The question is at what biaxial strain in the (001) plane the density of Si2GeSn (Pmm2) equals 4.240 g/cm³, give or take 0.005 g/cm³. Each run is a PET-OMAD-S calculation in UPET 0.3.1. The choice is limited to 0, +0.75, +1.5 and +2.25 %. Settings in between can't be run.

At 0 %, the result is 4.304 g/cm³. The value so far is too high. Since stretching a crystal usually lowers its density, the next setting to try is +1.5 %. It gives 4.241 g/cm³. Close enough to the target of 4.240 g/cm³. The search ends after two runs.